### A screen of crystals that contain indium for a chosen formation energy

To find which of 13 crystals that contain indium reaches a formation energy of −0.10 eV/atom within 0.01 eV/atom, the candidates are calculated in turn with PET-OMAD-S in UPET.

Before the search begins, the volume per atom of each candidate is taken from earlier calculations and listed in the table that follows.

```
candidate,structure,volume per atom (Å³)
Y2InPdSi4,P4/mmm,18.2
In2AuSn2,I4/mmm,23.9
InBPN,R3m,13.7
Ga3InSb2As2,Pm,26.9
Ga2InBiP2,P3m1,25.4
YGa3In2N6,P3m1,13.8
In2PdPt,C2/m,17.8
Li5In4,P-3m1,18.8
In2SbP,Pmm2,29.7
Al2Ga3InAs4P2,P1,22.7
AlGa3InAs5,R3m,23.9
InP,wurtzite,25.4
Al3In3As2P4,Cm,23.7
```

The choice of candidates is guided by earlier results for crystals that contain indium: there, a larger volume per atom mostly comes with a higher formation energy.

Starting with Ga2InBiP2, the calculated formation energy is −0.13 eV/atom. The result is below the target. The search therefore moves to a crystal with a larger volume per atom, Ga3InSb2As2 (26.9 Å³), which gives −0.17 eV/atom. The value for Ga3InSb2As2 went in the wrong direction, despite what the volume per atom suggested. The volume per atom alone does not fix the result, so the search carries on. Since the value is too low, a candidate with a larger volume per atom is chosen next. This is In2SbP, whose volume per atom is 29.7 Å³, and its result is −0.10 eV/atom. That meets the target of −0.10 eV/atom within the tolerance, and the search stops after three runs.